Calculations with PBE in SIESTA 5.4.2, one candidate at a time, are to find which of 10 crystals that contain aluminium has a formation energy of -0.647 eV/atom within 0.100 eV/atom.

The volume per atom of each candidate, known from earlier calculations, is listed below.

```
candidate	structure	volume per atom (Å³)
Al4GaIn2As6P	Cm	24.966
TiAl2Rh	P4/mmm	15.087
Zn2Al3GaO8	R-3m	10.096
LuAlO3	R3c	10.353
GaAlN2	P-6m2	10.906
Nb3Al3N8	P-6	14.281
AlNiCu2	F-43m	12.001
SrHfAl2O6	R32	10.540
TiAlRu2	Heusler	14.178
Al3SbAs2	P3m1	25.912
```

Since earlier results for crystals that contain aluminium mostly pair a larger volume per atom with a higher formation energy, the search is steered accordingly.

For SrHfAl2O6, the first candidate, the formation energy comes out as -3.144 eV/atom.

This result is too low, so a crystal with a larger volume per atom is taken next: Al3SbAs2, with a volume per atom of 25.912 Å³. It gives -0.366 eV/atom.

Drawn through the last two results, a straight line meets the target at a volume per atom of about 24.357 Å³. Nearest among those left is Al4GaIn2As6P, at 24.966 Å³. It yields -0.417 eV/atom.

Since the result lies above the target, the next candidate should have a smaller volume per atom. The choice is Nb3Al3N8 (14.281 Å³), giving -1.149 eV/atom.

Since the result is too low, TiAl2Rh is taken next, with its larger volume per atom of 15.087 Å³. It gives -0.635 eV/atom.

The result meets the target of -0.647 eV/atom within the tolerance, so this is the crystal sought.